Searching crystals of two elements for a given band gap

Here the goal is a band gap of 1.388 eV, to within 0.100 eV, among 8 crystals of two elements. I did the calculations one by one with r2SCANh in the unnamed code. I took the crystal structures from an earlier relaxation with rVV10 and did not relax them again. Here are the candidates with their known mean atomic mass:

```
candidate  structure  mean atomic mass (u)
BN         rock salt                    12
BN              Fmm2                    12
WSe2        P6_3/mmc                   114
WTe2        P6_3/mmc                   146
MoO3            Pnma                    36
MoO3          P2_1/m                    36
WS2         P6_3/mmc                    83
BN          wurtzite                    12
```

Among crystals of two elements, a higher mean atomic mass has mostly gone with a smaller band gap in earlier results. I relied on that when picking candidates.

The first candidate is WSe2, and its band gap comes out as 1.505 eV. Since the value is too high, the next choice is WTe2, whose mean atomic mass is higher at 146 u. The result is 1.339 eV. That matches 1.388 eV, so this is the crystal I was after, found in two runs.